Goal: a density of 8.23 g/cm³ for MgZn3Cd2O6 (Cm), within 0.10 g/cm³, by varying the share of Zn replaced by Hg. All runs use PBEsol in Quantum ESPRESSO 7.5. The available settings are 0, 33.3, 66.7 and 100 %. Runs at other settings are not possible.

Starting at 33.3 %, the result is 6.69 g/cm³.
The result lies below the target, and a single run gives no direction. The run at 0 % gives 5.69 g/cm³.
The linear estimate from the last two runs is about 85 %. The next run uses the nearest available setting, 100 %, and gives 8.17 g/cm³.
The result lies within the tolerance of the target, and the search stops after three runs.

The complete list of runs, in chronological order, is as follows.

```
share replaced (%)  density (g/cm³)
33.3                           6.69
0                              5.69
100                            8.17
```